### Search among crystals of space group C2/m for a target minimum direct gap

The task is to find which of 13 crystals of space group C2/m has a minimum direct gap of 5.02 eV, within 0.10 eV. The minimum direct gap is calculated for one candidate at a time, with PBE in Quantum ESPRESSO. The structures used here come from an earlier relaxation with PBEsol. The table below lists the known mean atomic mass of each candidate.

| candidate | mean atomic mass (u) |
|---|---|
| LaTaPb2O6 | 83.0 |
| Sc2InN3 | 41.1 |
| In2Ge2O7 | 44.3 |
| MgSiO3 | 20.1 |
| HfTi3O8 | 37.5 |
| Sc2AlN3 | 26.5 |
| Y5InN6 | 53.6 |
| ScAlBi2O6 | 58.6 |
| NbCoO4 | 36.0 |
| Y2Ge2O7 | 39.6 |
| Li5SbO5 | 21.5 |
| Pb2SeS | 131.4 |
| SiGe3O8 | 31.2 |

For crystals of space group C2/m, earlier results link mean atomic mass and minimum direct gap. A higher value of one mostly comes with a lower value of the other. The choice of candidates follows this.

LaTaPb2O6 is calculated first. It gives 2.00 eV. The result is too low. So the search turns to a lower mean atomic mass. The choice is MgSiO3, at 20.1 u. Its result is 4.97 eV. The tolerance is met. The search ends after two runs.